At which pressure does the entropy at 298 K of BaSe (rock salt) come to 42.1 J/(K·mol of atoms), within 0.2 J/(K·mol of atoms)? Calculations with PBEsol, performed in VASP 6.6.1, are used to answer this. Only the following settings can be evaluated: 0, 1.5, 3 and 6 GPa.

The starting point is 3 GPa. The result there is 43.6 J/(K·mol of atoms).
The result lies above the target. To establish the direction, a second run is carried out at 0 GPa, which yields 45.7 J/(K·mol of atoms).
A linear estimate from the last two runs places the target near 5.1 GPa. The run is therefore made at 6 GPa, the closest available setting, and gives 42.1 J/(K·mol of atoms).
This is within the tolerance of the target, and the search ends.